Screening films that contain zirconium for a chosen density of states near the Fermi level

In this exercise, the density of states near the Fermi level of 9 films that contain zirconium is calculated candidate by candidate with PBEsol in Quantum ESPRESSO 7.5, until one is found at 0.51 states/eV per atom within 0.02 states/eV per atom.

The table below lists the mean nearest-neighbour distance of the candidates, as obtained in earlier calculations.

\begin{tabular}{lrrr}
\hline
candidate & crystal structure & film & mean nearest-neighbour distance (Å) \\
\hline
Zr2Si(101) & I4/mcm & 4.1 Å & 2.68 \\
ZrHf2Ti2N5(110) & I4/mmm & 4.4 Å & 2.13 \\
ZrNiGe2(100) & Pmn2\_1 & 7.8 Å & 2.47 \\
Zr2HfNbN4(11-20) & P-6m2 & 6.2 Å & 2.11 \\
ZrSi(010) & Cmcm & 4.9 Å & 2.65 \\
ZrAuPd(110) & – & 10 Å, Pd at the surface & 2.72 \\
YZr(0001) & – & 11 Å, Zr at the surface & 3.18 \\
ZrIr2MoSi2(100) & Pmn2\_1 & 5.7 Å & 2.44 \\
Zr2ZnAl2Ni(010) & C2/m & 3.8 Å & 2.57 \\
\hline
\end{tabular}

Among films that contain zirconium, a larger mean nearest-neighbour distance has mostly gone together with a higher density of states near the Fermi level in earlier results. We use this tendency to choose among the candidates. We begin with YZr(0001), for which the calculation gives 1.99 states/eV per atom. The result exceeds the target. We therefore turn to ZrHf2Ti2N5(110), whose mean nearest-neighbour distance is smaller at 2.13 Å, and obtain 0.51 states/eV per atom. The result matches the target of 0.51 states/eV per atom within the tolerance, so this is the crystal we were looking for.